For 8 crystals with the spinel structure, the task is to find one whose lattice parameter a equals 8.462 Å within 0.100 Å, by calculating the lattice parameter a of single candidates in UPET with PET-OMat-S. For guidance, the mean atomic mass of every candidate, known in advance, is tabulated below.

| candidate | mean atomic mass (u) |
|---|---|
| Co2NiTe4 | 98 |
| Na2WO4 | 42 |
| K2WO4 | 47 |
| AlCo2O4 | 30 |
| Rb2WO4 | 60 |
| Sc2NiSe4 | 66 |
| Co2PdS4 | 50 |
| MgSc2Se4 | 61 |

The choice of candidates is guided by earlier results for crystals with the spinel structure, in which a higher mean atomic mass mostly goes with a larger lattice parameter a.

Starting with K2WO4, a value of 10.148 Å was obtained.

To bring the value down, the search moved to a lower mean atomic mass: AlCo2O4, with 30 u, gave 8.253 Å.

As the last result is too low, Na2WO4, with a higher mean atomic mass (42 u), was calculated next and gave 9.276 Å.

The search was ended without a match. On the basis of the results so far and the rule that guided the search, the wanted crystal is expected to have a mean atomic mass between 30 u and 42 u, but none of the untried candidates falls in that range. The closest result was obtained for AlCo2O4, at 8.253 Å.